The task is to identify, among 9 sheets that contain chlorine, a crystal whose ionisation energy equals 9.0 eV within 0.1 eV. Calculations are performed with HSEsol in VASP for one candidate at a time. As a preliminary step, the crystal structures had been relaxed with PBEsol, and these structures were then used unchanged.

Earlier calculations provide the band gap for every candidate, and these values are collected in the table below.

| candidate | band gap (eV) |
|---|---|
| LiBiCl4 | 3.763 |
| BiCl3 | 4.309 |
| NaBiCl4 | 3.711 |
| NiCl2O8 | 5.347 |
| KBiCl4 | 3.585 |
| CaCdCl4 | 5.559 |
| MgCl2 | 7.437 |
| CdGeBr2Cl4 | 3.460 |
| CaZnCl4 | 5.743 |

In earlier results for sheets that contain chlorine, those with a larger band gap have mostly shown a higher ionisation energy too, and the selection of candidates relies on this.

The search starts with MgCl2, whose ionisation energy is calculated to be 9.2 eV.

Since the result lies above the target, we turn to a crystal with a smaller band gap, namely CaZnCl4 at 5.743 eV. It gives 8.9 eV.

That agrees with the target of 9.0 eV closely enough, so this is the crystal in question, and the search stops.